**Determination of the strain along [010] under uniaxial stress that gives Co3NiCu2 (Cm) a specified volume per atom**

The question considered here is the strain along [010] under uniaxial stress at which Co3NiCu2 (Cm) attains a volume per atom of 11.358 Å³, with a tolerance of 0.009 Å³. Calculations with EAM, carried out in LAMMPS, are used to answer it. Calculations are available only at -2, -1, 0, +1 and +2 %.

At 0 %, the starting point, the calculation gives 11.308 Å³.
So far the result is too low. It is known that stretching a crystal usually gives it more volume. The search therefore moves to +1 %, and the result there is 11.353 Å³.
The run at +1 %, giving 11.353 Å³, satisfies the target. The search is complete after two runs.